We look for a crystal among 13 crystals of two elements with a volume per atom of 12.18 Å³. A result within 0.60 Å³ counts. Each candidate is calculated on its own with LDA in Quantum ESPRESSO 7.5.

The mean atomic mass of each candidate is already known. It is listed below.

| candidate | structure | mean atomic mass (u) |
|---|---|---|
| HgSb | Pbca | 161.18 |
| PbCl2 | Pnma | 92.70 |
| LiPt3 | Cu3Au type | 148.05 |
| RuGe | CsCl type | 86.85 |
| BaTe | rock salt | 132.47 |
| TaO | Pm-3m | 98.47 |
| Ti2O | CdI2 type | 37.24 |
| AgMo3 | Cu3Au type | 98.93 |
| WSe2 | P6_3/mmc | 113.93 |
| CdAg | CsCl type | 110.14 |
| Al2Au | antifluorite | 83.64 |
| MoTe2 | P6_3/mmc | 117.05 |
| Sn3N4 | I-43d | 58.88 |

For crystals of two elements, earlier results show that the mean atomic mass and the volume per atom mostly rise together. So a higher mean atomic mass points to a larger volume per atom. I chose candidates with this in mind.

We start with WSe2. The result is 19.53 Å³.

The result is above the target. The next candidate should have a lower mean atomic mass. We choose Al2Au, at 83.64 u. It gives 17.59 Å³.

The value is too high, so the next crystal needs a lower mean atomic mass. We try Sn3N4 (58.88 u) and get 14.32 Å³.

A straight line through the last two results puts the target at a mean atomic mass of about 42.68 u. Of the crystals left, Ti2O comes closest, at 37.24 u. It gives 11.59 Å³.

This result is within the tolerance, so the search is over. This is the crystal we wanted.